Among 10 crystals with the rock-salt structure, a crystal with a density of 6.41 g/cm³ ± 0.30 g/cm³ is sought. Candidates are calculated one after another using VASP at the PBE level. The candidates and their previously known mean atomic masses are as follows.

| candidate | mean atomic mass (u) |
|---|---|
| TlCl | 119.91 |
| AgS | 69.97 |
| TiTe | 87.73 |
| PdBi | 157.70 |
| VHg | 125.77 |
| NdMo | 120.09 |
| PdBr | 93.16 |
| ScAl | 35.97 |
| BiN | 111.49 |
| RbBr | 82.69 |

Among crystals with the rock-salt structure, a higher mean atomic mass has mostly been found together with a higher density in earlier results, and the search is guided accordingly.

Starting with RbBr, a value of 3.16 g/cm³ was obtained. As the last result is too low, NdMo, with a higher mean atomic mass (120.09 u), was calculated next and gave 7.78 g/cm³. A linear estimate from the last two points places the target near a mean atomic mass of 109.00 u. The closest remaining candidate is BiN, at 111.49 u, which yielded 10.87 g/cm³. The result for BiN moved away from the target, contrary to the rule of thumb, so the mean atomic mass is evidently not the only factor. The search continues. To bring the value down, the search moved to a lower mean atomic mass: TiTe, with 87.73 u, gave 6.44 g/cm³. This crystal reproduces 6.41 g/cm³ within the tolerance and is therefore the one that was looked for.